The task is to find which of 10 crystals of two elements has a maximum zone-centre phonon frequency without LO shift of 218 cm⁻¹, within 10 cm⁻¹. The maximum zone-centre phonon frequency without LO shift is calculated for one candidate at a time with PET-MAD-S 1.6 in UPET 0.3.1.

The following table lists the mean atomic mass, already known, for each candidate.

| candidate | structure | mean atomic mass (u) |
|---|---|---|
| NbAu3 | P4/mmm | 171.0 |
| Ga5Hg | P-6m2 | 91.5 |
| PdSe2 | Pa-3 | 88.1 |
| Si3Ge | P2/m | 39.2 |
| GaN | rock salt | 41.9 |
| YHf2 | R-3m | 148.6 |
| Si5Ge7 | C2 | 54.1 |
| TaMo6 | Fmmm | 108.1 |
| ScBi | rock salt | 127.0 |
| Al2In | Cmcm | 56.3 |

Earlier results show that for crystals of two elements the maximum zone-centre phonon frequency without LO shift is mostly lower when the mean atomic mass is higher. The choice of candidates follows this trend.

The first candidate is Si5Ge7, with a calculated maximum zone-centre phonon frequency without LO shift of 460 cm⁻¹. With the value too high, the next choice is YHf2, whose mean atomic mass of 148.6 u is higher. The calculation gives 135 cm⁻¹. A straight line through the last two results places the target at a mean atomic mass of about 124.5 u. Of the remaining candidates, ScBi comes closest, at 127.0 u, and gives 180 cm⁻¹. From the last two results, a linear estimate locates the target at a mean atomic mass of about 108.8 u. TaMo6, at 108.1 u, is the closest candidate left and gives 214 cm⁻¹. The value is within the tolerance of the target, so this is the crystal that was looked for, and four runs were needed.